For VS2 (rutile), we want the share of V replaced by Ge that gives a volume per atom of 19.475 Å³ within 0.100 Å³. Calculations with PBEsol in the unnamed code settle this. Only the settings 0, 25, 50 and 100 % are available for runs.

Our first run is at 25 %. It yields 17.756 Å³. We are below the target and cannot yet tell which way to move, so we run at 100 %. The result is 19.490 Å³.

That meets the target: at 100 %, the result is 19.490 Å³, after two runs in all. If we interpolate between the runs, 19.475 Å³ itself corresponds to about 99.4 %.